Which of 10 films that contain selenium has an ionisation energy of 5.11 eV, within 0.05 eV? We calculate the ionisation energy for one candidate at a time, using AM05 in SIESTA. The relaxation of the structures was done beforehand, with PBE. Below is the band gap of each candidate. These numbers are from earlier calculations.

```
candidate        crystal structure    film  band gap (eV)
Mg4CdSe5(11-20)                R3m   4.3 Å            3.0
Mg5TeSe3S(100)                Imm2   6.4 Å            2.1
CdHg4Se5(100)                I-4m2   4.4 Å            1.6
GaSe(11-20)              NiAs type   7.7 Å            0.8
InCuSe2(110)                 I-42d   6.2 Å            0.9
ZnSe(110)              zinc blende  10.1 Å            1.9
Cd4SeS3(11-20)                P3m1  10.6 Å            1.7
MgCdSe2(11-20)                P3m1   6.5 Å            2.4
Zn4HgTeSe4(100)               Imm2   6.3 Å            1.5
Pb5SeS4(100)                  Immm   4.3 Å            1.7
```

The choice was guided by earlier results for films that contain selenium. In that group, those with a larger band gap mostly have a higher ionisation energy.

The search begins with Cd4SeS3(11-20). Its ionisation energy is 5.92 eV. This is too high. So we pick a crystal with a smaller band gap: GaSe(11-20), with 0.8 eV. It gives 4.85 eV. Fitting a straight line to the last two results, we expect the target at a band gap of about 1.0 eV. The best match left is InCuSe2(110), with 0.9 eV. This gives 5.11 eV. This result is within the tolerance, so the search is over. This is the crystal we wanted.